Our goal is a volume per atom of 24.295 Å³ for TiCdAsP (R3m), within 0.020 Å³, and the setting we can change is the biaxial strain in the (0001) plane. We find it by running PBEsol calculations in VASP 6.6.1. The settings available to us are limited to -2, -1, 0, +1 and +2 %, so the search has to stay within these values.

Our first calculation is at 0 %, and the result is 24.156 Å³.
At this point the result is too low. Here a basic fact helps us: stretching a crystal usually gives it more volume. Following it, we choose +1 % for the next run and obtain 24.253 Å³.
That step helped, but the target is still ahead. We continue in the same direction to +2 %, which gives 24.354 Å³.
Here no available setting gives the target. The neighbouring settings +1 % and +2 % give results on either side of 24.295 Å³, yet both fall outside the tolerance. The nearest result comes from +1 %, which gives 24.253 Å³. If we draw a straight line between the two results, it meets the target at about +1.4 %.

For reference, here are all the runs from this example, listed in the order they were made.

```
strain (%)	volume per atom (Å³)
0	24.156
1	24.253
2	24.354
```